# The share of Zn replaced by Al needed for a given distance to the site's neighbours of ZnTe (zinc blende)

Calculations with PBE+D3(BJ) in CP2K are used to find at which share of Zn replaced by Al the distance to the site's neighbours of ZnTe (zinc blende) equals 2.683 Å, within 0.002 Å. Calculations are available only at 0, 3.7, 6.25 and 12.5 %.

The search begins at 12.5 %, which gives 2.695 Å. The search began at the end of the range of settings, where the result came out too high. This leaves settings on one side only. With 6.25 % the calculation gives 2.682 Å.

The target is reached within the tolerance, and the search finishes here. An interpolation between runs places exactly 2.683 Å at about 6.73 %.